What biaxial strain in the (100) plane puts the band gap of SiGeN2O (P2_1) at 3.619 eV? Within 0.020 eV is good enough. We try settings one by one with PBE in the unnamed code. We can't pick any setting we like. We can run at 0, +0.75, +1.5 and +2.25 %, and only there.

First run: +1.5 %. Result: 3.390 eV. That's too low. One run doesn't tell us which way to go. So we try 0 % next. It gives 3.611 eV. That is within the tolerance. We stop here.